We seek the strain along [001] under uniaxial stress at which the band gap of ZrHfTi2O8 (Pm) comes to 3.30 eV, within 0.01 eV. Each run is a calculation with PBEsol in VASP. The settings open to calculation are -2, -1, 0, +1 and +2 %.

Starting at +1 %, we obtain 3.34 eV.

The first result is too high. A second run at 0 % is needed to see the trend, and it gives 3.32 eV.

A straight line through the last two runs reaches the target at about −1.0 %. The nearest available setting is −1 %, and it gives 3.30 eV.

The result of 3.30 eV at −1 % meets the target. In total, three runs were needed.